At which pressure does the volume per atom of Ge5Sn (P3m1) reach 23.74 Å³, within 0.09 Å³? We answer this with GFN1-xTB calculations in tblite. Only the settings 0, 1.5, 3 and 6 GPa are available for runs.

The search begins at 0 GPa, which gives 25.58 Å³. The value is too high. Since pressure lowers the volume per atom, the next setting to try is 3 GPa, which gives 24.55 Å³. A linear estimate from the last two runs points to about 5.4 GPa, so we run at 6 GPa, the closest setting, and get 23.73 Å³. This is within the tolerance, so the search stops here.